**Selecting one of the crystals of space group C2 by its effective hole mass**

Calculations with r2SCAN in GPAW are run on 12 crystals of space group C2, one after the other, until one has an effective hole mass of 2.756 mₑ within 0.100 mₑ. Earlier calculations provide the minimum direct gap for all candidates. They are listed here.

```
candidate      minimum direct gap (eV)
Zn4Hg2Te4SeS                     0.697
TiSn3Se2S6                       0.514
Sc3Al2InN6                       2.167
Ge2SnO6                          3.458
SiGeSn2Se4S4                     2.279
AlGaCu2Se2S2                     1.302
AlGaCu2Te2Se2                    0.866
In7As2P5                         0.733
ZnGa4CdSe8                       1.952
Si11Sn                           0.835
TiSi2O6                          4.886
Nb2Pb3O8                         3.876
```

For crystals of space group C2, a larger minimum direct gap mostly goes with a larger effective hole mass. The choice of candidate follows this. ZnGa4CdSe8 is calculated first. The effective hole mass is 0.388 mₑ. The value is below the target, so we pick a larger minimum direct gap. TiSi2O6 has 4.886 eV and gives 2.767 mₑ. This crystal matches the target. No further candidates are needed.